A Debye temperature of 203 K, with a tolerance of 9 K, is to be found among 12 crystals of two elements. Each candidate is calculated separately with EAM in LAMMPS 22 Jul 2025. For each candidate, volume per atom is already known from earlier calculations and is listed here:

```
candidate           volume per atom (Å³)
CoMo3 (Immm)                       14.97
CoAg2 (I4/mmm)                     15.18
FeCo (CsCl type)                   11.37
Co3Ni5 (P2/m)                      10.99
Ta4W5 (P-3m1)                      16.69
Pd2Pt7 (P-31m)                     14.92
AlAg3 (Cu3Au type)                 16.86
ZrAg5 (P4/mmm)                     18.20
Ag5Pt (P-3m1)                      16.40
Mg2Ag5 (C2/m)                      18.34
Co3Ag (P-6m2)                      12.78
CoCu (Pmmn)                        11.47
```

Earlier results for crystals of two elements indicate that those with a larger volume per atom mostly have a lower Debye temperature, and the choice was guided by this. Starting with CoCu, a value of 386 K is found. This is too high, so a crystal with a larger volume per atom is taken next: AlAg3, with a volume per atom of 16.86 Å³. It gives 246 K. The value is too high. A candidate with a larger volume per atom, ZrAg5 at 18.20 Å³, was calculated next and yields 209 K. This crystal meets the tolerance and is the one that was looked for.